The task: find the strain along [001] under uniaxial stress at which SrSe (rock salt) has an electronic permittivity of 5.457, within 0.005. We calculate with PBEsol in Quantum ESPRESSO. We treat the settings as a discrete list: -2.4, -1.2, 0, +1.2 and +2.4 %. A run at any value outside this list is not possible.

The first run, at 0 %, gives 5.402.

Too low. With only one run we lack a direction, so we calculate at −1.2 % and find 5.427.

If we draw a straight line through the last two results, it hits the target near −2.6 %. At −2.4 %, the nearest setting, we obtain 5.454.

This is within the tolerance, so the search stops here.